We sought the strain along [1-100] under uniaxial stress at which the mean nearest-neighbour distance of Ca3Ag3AsP2 (P-6) reaches 2.7144 Å, within 0.0020 Å, using PBEsol calculations in VASP 6.6.1. Runs can be carried out only at -3, -2, -1 and 0 %, with no intermediate settings.

We began at 0 %, which yields 2.7366 Å.
With the current value too high, the choice of the next setting follows from the fact that stretching a crystal usually moves its atoms apart. Accordingly, −2 % is calculated next and yields 2.7136 Å.
This value is within the tolerance, so the search ends after two runs.
An exact value of 2.7144 Å would correspond, by interpolation, to about −1.93 %.